Calculations with r2SCAN (VASP) were run on one candidate after the other to find which of 10 crystals of space group Pm-3m has a transverse speed of sound of 3.211 km/s, with a tolerance of 0.200 km/s.

Earlier calculations provide the volume per atom of each candidate, as given in the table below.

\begin{tabular}{lr}
\hline
candidate & volume per atom (Å³) \\
\hline
KB6 & 10.680 \\
Mg3CdO4 & 10.586 \\
Ca4SeS3 & 23.939 \\
Pb4Te3S & 32.881 \\
Ca3SnO & 22.518 \\
Sr3SnO & 27.363 \\
WO & 11.720 \\
Sb & 29.392 \\
TiAl3N4 & 8.665 \\
Ba3SnO & 32.643 \\
\hline
\end{tabular}

For crystals of space group Pm-3m, earlier results indicate that the transverse speed of sound is mostly lower where the volume per atom is larger. This relation was used to choose candidates.

To begin, Pb4Te3S is taken, giving a transverse speed of sound of 1.862 km/s. Since the value is below the target, the next choice is Ca4SeS3, whose volume per atom is smaller at 23.939 Å³. The result is 3.764 km/s. Next, Sr3SnO is chosen, since its volume per atom of 27.363 Å³ lies nearest to 26.539 Å³, where a straight line through the last two results meets the target. It gives 2.874 km/s. Based on the results so far and the rule guiding the search, the sought crystal should have a volume per atom between 23.939 Å³ and 27.363 Å³. None of the untried candidates falls in this interval, so the search ended without a match after three runs. The closest result was that of Sr3SnO, at 2.874 km/s.